**Screening crystals that contain oxygen by volume per atom**

Calculations with LDA in Quantum ESPRESSO are used to find which of 15 crystals that contain oxygen has a volume per atom of 19.15 Å³, within 0.40 Å³. They are made for one candidate at a time.

The mean atomic mass is already known for all candidates. It is listed in the following table.

```
candidate,structure,mean atomic mass (u)
Ti3WO8,Cm,37.95
Mo2AsPO,P2/m,62.76
Mg4SeO3,Pm-3m,28.02
TaAlO4,P-4m2,45.32
Ba2TaSnO6,P4/mmm,67.03
SnPbO3,P4mm,74.78
CuO,rock salt,39.77
BaSrTa2O6,P4/mmm,68.28
BaGaO2F,P4/mmm,51.61
PbO,P4/nmm,111.60
CdO,wurtzite,64.20
Zr3TiO8,Pmm2,37.46
ScGaIn2O6,R3,44.03
HfTiSn2O6,Fm-3m,55.98
Sn2O,CdI2 type,84.47
```

In earlier results for crystals that contain oxygen, the crystals whose mean atomic mass is higher mostly have a volume per atom that is larger. This trend guides the choice. First we calculate Mo2AsPO, which gives 16.53 Å³. The value falls short, so we pick Sn2O, whose mean atomic mass is higher at 84.47 u. It yields 18.40 Å³. The result lies below the target. We therefore turn to a crystal with a higher mean atomic mass, namely PbO (111.60 u), and obtain 18.92 Å³. With this, the crystal that matches the target of 19.15 Å³ has been found.